At which biaxial strain in the (001) plane does the mean nearest-neighbour distance of HfTa2Nb2C5 (Imm2) reach 2.235 Å, within 0.001 Å? I ran PET-OMAD-S calculations in UPET 0.3.1 to find out. The runs are limited to the following settings: 0, +1, +2 and +3 %.

The first calculation, at 0 %, gives 2.224 Å. The value so far is too low. Since stretching a crystal usually moves its atoms apart, the next run goes to +2 %, which gives 2.235 Å. This one is inside the tolerance, and the search ends with two runs.